### In-plane stress of Ti3VSi4 (Pmmm) as a function of biaxial strain in the (010) plane

The question here is at which biaxial strain in the (010) plane the in-plane stress of Ti3VSi4 (Pmmm) reaches 3.28 GPa, within 0.60 GPa. We answer it with calculations using PBE in Quantum ESPRESSO 7.5. Calculations are available only at the following settings: -3, -1.5, +1.5 and +3 %.

The search begins with a run at -3 %. The result is -10.36 GPa. The value so far is too low. Since more stretching needs more tensile stress, the next run moves to +1.5 %, which gives 3.31 GPa. That is close enough to the target of 3.28 GPa, and the search ends after two runs. Between the runs, the value should pass exactly 3.28 GPa at about +1.49 %, judging by interpolation.